Here we search 10 crystals that contain magnesium for one with a mean nearest-neighbour distance of 2.461 Å, accepting a deviation of 0.030 Å. The calculations, made one candidate at a time, use PBEsol in VASP 6.6.1.

The table below gives the mean atomic mass of each candidate, which is known in advance.

```
candidate          mean atomic mass (u)
KNdMgHg (F-43m)                     102
Mg5PbSe3S3 (Cm)                      55
Mg3SbP (Cmme)                        45
Mg4TlAg3 (Im-3m)                     78
Mg2PCl (R3m)                         29
NaLaMg4Bi4 (P2/m)                   110
Lu2MgIn (Heusler)                   122
MgCdSe2 (Cm)                         74
Mg2RuH6 (Fm-3m)                      17
MgFeCo2 (P4/mmm)                     50
```

Earlier results for crystals that contain magnesium show that those with a higher mean atomic mass mostly have a larger mean nearest-neighbour distance. We use this trend to guide our choice.

We begin with Lu2MgIn. Its mean nearest-neighbour distance comes out as 3.145 Å. The result lies above the target. We therefore turn to MgCdSe2, which has a lower mean atomic mass of 74 u, and obtain 2.584 Å. The last two results define a straight line, which reaches the target at a mean atomic mass of approximately 63 u. The remaining candidate nearest to this is Mg5PbSe3S3, with 55 u, and it gives 2.500 Å. Assuming a straight line through the two most recent points, the target should correspond to a mean atomic mass of about 46 u. We therefore calculate Mg3SbP, whose mean atomic mass of 45 u is closest, and obtain 2.623 Å. The result for Mg3SbP has moved away from the target, contrary to the rule of thumb. This shows that the mean atomic mass is not the only factor that matters. We are above the target, so we look for a lower mean atomic mass. The choice falls on Mg2PCl, with 29 u, which gives 2.460 Å. This crystal meets the target within the tolerance, which concludes the search.